Screening crystals of four elements for a specified mean nearest-neighbour distance

Calculations with PBEsol in VASP were used to find, among 11 crystals of four elements, one whose mean nearest-neighbour distance is 2.0981 Å, within 0.0200 Å. One candidate was calculated at a time.

The candidates are listed below together with their mean atomic mass, known from before.

```
candidate	mean atomic mass (u)
TiV3Co4Si4 (Pm)	45.73
HfSiSnC (Pmm2)	84.32
AlB5As2N4 (Cm)	23.91
Sr2NbFeO6 (P4/mmm)	42.00
In3CuAg2Sn2 (Pm)	107.65
ZrHf2CN2 (Pm)	81.37
Ba3Nb4Pb3S16 (C2/m)	73.78
SrZrCO (P3m1)	51.71
TiMo2CN2 (P-3m1)	46.63
Mg2ZnHgSe4 (P4mm)	78.81
K3Mo2Br10O (I4/mmm)	70.26
```

The candidates were chosen with the help of earlier results for crystals of four elements, in which a higher mean atomic mass mostly goes together with a larger mean nearest-neighbour distance. For Ba3Nb4Pb3S16, the first candidate, the mean nearest-neighbour distance came out as 2.4187 Å. Too high a result was obtained, and the next candidate, SrZrCO, was picked for its lower mean atomic mass of 51.71 u. Its result is 2.1527 Å. A straight line through the last two results puts the target at a mean atomic mass of about 47.18 u. Of the candidates left, TiMo2CN2 comes nearest (46.63 u), and it gave 2.1256 Å. By a linear estimate through the last two results, the target lies at a mean atomic mass of about 41.48 u. Among the remaining candidates, Sr2NbFeO6 is closest, at 42.00 u, and gave 2.0924 Å. The tolerance is met, so this is the crystal that was being looked for.